Goal: find the pressure at which the lattice parameter b of Ba2Bi2O5 (P2_1/c) reaches 7.528 Å, within 0.002 Å. Calculations with r2SCAN in VASP are used to answer this. Only 0, 1.5, 3 and 4.5 GPa are available as settings for the runs.

Starting point 0 GPa yields 7.543 Å.

Current result is too high, and pressure usually shortens the lattice parameters. That points to 3 GPa, which comes out at 7.528 Å.

That meets the target: 3 GPa gives 7.528 Å, after two runs in total.